The search covers 11 crystals of four elements for an elastic constant C13 of 68.55 GPa, within 5.00 GPa. Each candidate is run separately with PET-OMat-S in UPET 0.3.1.

From earlier calculations, the candidates have the following mean nearest-neighbour distances:

\begin{tabular}{lrr}
\hline
candidate & structure & mean nearest-neighbour distance (Å) \\
\hline
HfFePdSi2 & I-4m2 & 2.45 \\
LaZnAuBi2 & P3m1 & 2.88 \\
Mn2FeCuSb2 & R3m & 2.54 \\
ScFeBi2O6 & R3 & 2.09 \\
Hf2CoNiSi2 & R3m & 2.49 \\
Gd2AlCo2As & P4mm & 2.60 \\
Sn5TeSe2S2 & R-3m & 3.00 \\
Hf2Ti2CN3 & R3m & 2.20 \\
RbYBr2Cl2 & R3m & 2.90 \\
Co2Pd2SiGe & P-6m2 & 2.46 \\
TaCoNiSi2 & I-4m2 & 2.35 \\
\hline
\end{tabular}

The choice is guided by earlier results for crystals of four elements: a larger mean nearest-neighbour distance has mostly come with a lower elastic constant C13.

First candidate: RbYBr2Cl2, with an elastic constant C13 of 14.63 GPa.

Since the result falls short of the target, the next candidate is chosen with a smaller mean nearest-neighbour distance. This is Gd2AlCo2As, with a mean nearest-neighbour distance of 2.60 Å, and its calculation yields 46.16 GPa.

The linear estimate from the last two results is a mean nearest-neighbour distance of about 2.39 Å. The closest remaining candidate is TaCoNiSi2, at 2.35 Å: 149.36 GPa.

From the last two results, a straight line points to a mean nearest-neighbour distance near 2.55 Å. Mn2FeCuSb2 is nearest among those left, with 2.54 Å, and gives 59.64 GPa.

A straight line through the last two results puts the target at a mean nearest-neighbour distance of about 2.52 Å. Of those left, Hf2CoNiSi2 comes nearest (2.49 Å) and gives 108.12 GPa.

Outcome: none. By the search rule and the results so far, the mean nearest-neighbour distance should lie between 2.49 Å and 2.54 Å. No remaining candidate has a mean nearest-neighbour distance in that interval. The nearest value came from Mn2FeCuSb2 (59.64 GPa).